## Crystals of space group Pm that contain lead screened for a target shear modulus

Here the question is which of 10 crystals of space group Pm that contain lead reaches a shear modulus of 18.0 GPa within 2.0 GPa, answered by calculating one candidate at a time with SevenNet-l3i5 in SevenNet 0.13.0. Listed below is the mean nearest-neighbour distance for each candidate, as known from earlier calculations.

```
candidate    mean nearest-neighbour distance (Å)
ZrNb2Pb3O9                                 2.146
NbSi2Ge4Pb                                 2.520
SrPbS2O6                                   1.769
Zn2Pb2Se3S                                 2.550
Mg3PbTe2Se2                                2.720
Ni3PtSi2Pb2                                2.416
Si5Sn2Pb                                   2.526
SrZrHfPbO6                                 2.163
Si3Sn2Pb3                                  2.624
SrZrSnPbO6                                 2.168
```

Among crystals of space group Pm that contain lead, a larger mean nearest-neighbour distance has mostly gone with a lower shear modulus in earlier results, and the choice of candidates follows this trend. To begin, SrZrHfPbO6 is taken, giving a shear modulus of 57.8 GPa. Too high. A crystal with a larger mean nearest-neighbour distance is chosen, Mg3PbTe2Se2 (2.720 Å), and gives 5.8 GPa. A linear estimate from the last two results places the target near a mean nearest-neighbour distance of 2.589 Å, so Si3Sn2Pb3, at 2.624 Å the closest among those left, is calculated next. It yields 11.0 GPa. Next, NbSi2Ge4Pb is chosen, since its mean nearest-neighbour distance of 2.520 Å lies nearest to 2.495 Å, where a straight line through the last two results meets the target. It gives 18.7 GPa. This matches 18.0 GPa within the tolerance, and the search ends with this crystal.